For AlGaSbAs (P3m1), at which pressure does the density come to 4.81 g/cm³ within 0.01 g/cm³? This is settled by rSCAN calculations in VASP. For reference, the available settings are 0, 0.5, 1 and 1.5 GPa, and no others.

First run at 0 GPa: 4.71 g/cm³. Because pressure raises the density, and the current value is too low, 0.5 GPa is the setting to try next. It gives 4.75 g/cm³. That step helped but fell short, and the next run goes on to 1 GPa. Result: 4.79 g/cm³. The last step went the right way but not far enough, so the next run is at 1.5 GPa, further on. It gives 4.82 g/cm³. This meets the target of 4.81 g/cm³ to within the tolerance, and the search ends. An interpolation between the runs suggests that 4.81 g/cm³ itself would come at roughly 1.333 GPa.